**Finding the biaxial strain in the (001) plane for a target density in TiO2 (I4_1/amd)**

We look for the biaxial strain in the (001) plane at which TiO2 (I4_1/amd) has a density of 3.839 g/cm³. A deviation of up to 0.005 g/cm³ is accepted. The calculations use PBEsol+U in Quantum ESPRESSO. Runs can be carried out at -2, -1, 0, +1 and +2 % and at no other settings.

At +1 %, the first run gives 3.788 g/cm³.

At this point the value is too low. The relevant fact is that stretching a crystal usually lowers its density. This points to 0 % as the next setting. The run gives 3.815 g/cm³.

A linear estimate from the last two runs puts the target near -0.9 %. The closest setting that can be used is -1 %. The run there gives 3.839 g/cm³.

This is within the tolerance of the target. The search stops here.